# Finding the strain along [1-100] under uniaxial stress that gives HfVCN (R3m) a set density

The density of HfVCN (R3m) depends on the strain along [1-100] under uniaxial stress. We look for the setting that gives 9.948 g/cm³, within 0.008 g/cm³. Each run uses PET-OMat-S in UPET. The runs exist for -1, 0, +1 and +2 %, and for no other settings.

The search starts at 0 %, with a result of 10.047 g/cm³.

Physics points the way here: stretching a crystal usually lowers its density. With the value too high, we pick +2 %. The result is 9.947 g/cm³. This meets the target of 9.948 g/cm³. The search ends.